### Finding the pressure that gives PtSn (NiAs type) the elastic constant C12 I want

The aim is to locate the pressure for which the elastic constant C12 of PtSn (NiAs type) comes to 171.8 GPa within 2.0 GPa, using PBEsol in VASP. We can run the calculation at 0, 2, 4 and 6 GPa and at no other setting.

The first run, at 2 GPa, gives 148.6 GPa.

The value is below the target. With only one run there is no way to know which direction helps, so a second calculation at 6 GPa follows and yields 172.8 GPa. This is close enough to the target of 171.8 GPa, and the search ends after two runs.